**Finding the biaxial strain in the (001) plane that gives TiAl8Co4NiPt2 (Imm2) a chosen density**

The question is which biaxial strain in the (001) plane brings the density of TiAl8Co4NiPt2 (Imm2) to 7.489 g/cm³, within 0.010 g/cm³. Runs with PBE in VASP are used to find it. The search is restricted to 0, +1, +2 and +3 %, since runs are possible at these settings alone.

A first calculation is made at +1 %. It yields 7.415 g/cm³.

The value obtained so far was too low. It is known that stretching a crystal usually lowers its density. The next run therefore used 0 %, on the side this points to. It gave 7.495 g/cm³.

This value is within the tolerance. The search ends after two runs.